# Search among crystals that contain strontium for a given maximum zone-centre phonon frequency without LO shift

Which of 12 crystals that contain strontium has a maximum zone-centre phonon frequency without LO shift of 765.02 cm⁻¹ within 30.00 cm⁻¹ is determined by r2SCAN calculations in the unnamed code, one candidate at a time. The mean atomic mass of each candidate is already known:

```
candidate,structure,mean atomic mass (u)
Sr2Ca2Sb2O,Imm2,73.6
BaSrZr2O6,Amm2,50.3
SrCd2As2,P-3m1,92.5
Sr3MgNb2O9,P-3m1,41.1
SrMnTeO6,P312,40.7
SrAuAs,P6_3/mmc,119.8
SrSi2Sn2,P-3m1,76.2
BaSr2Hf3O9,P-3m1,66.1
SrCu2O2,I4_1/amd,49.3
BaSrTi2O6,Cm,41.7
SrVNiAs2,I-4m2,69.4
SrAl2,cubic Laves,47.2
```

The choice is guided by earlier results for crystals that contain strontium: where the mean atomic mass is higher, the maximum zone-centre phonon frequency without LO shift is mostly lower.

We start with Sr3MgNb2O9, which gives 853.52 cm⁻¹.

Too high, so we move to a higher mean atomic mass: SrCu2O2, with 49.3 u, gives 608.74 cm⁻¹.

By a straight line through the two latest results, the target lies near a mean atomic mass of 44.1 u. BaSrTi2O6, at 41.7 u, is nearest and gives 752.00 cm⁻¹.

With the target of 765.02 cm⁻¹ met within tolerance, this crystal ends the search. In total, three runs were made.